### BaMoO4 (I4_1/a): choice of strain along [100] under uniaxial stress for a target uniaxial stress

Question: which strain along [100] under uniaxial stress brings the uniaxial stress of BaMoO4 (I4_1/a) to 0.8 GPa, within 0.2 GPa? Method: PBEsol in VASP. Runs are available only at -3, -1.5, +1.5 and +3 %.

The search starts at -1.5 %. The result there is -0.7 GPa. The value so far is too low. It is known that more stretching needs more tensile stress. The next setting is therefore +1.5 %. It gives 0.8 GPa. This is within the tolerance of the target. The search ends.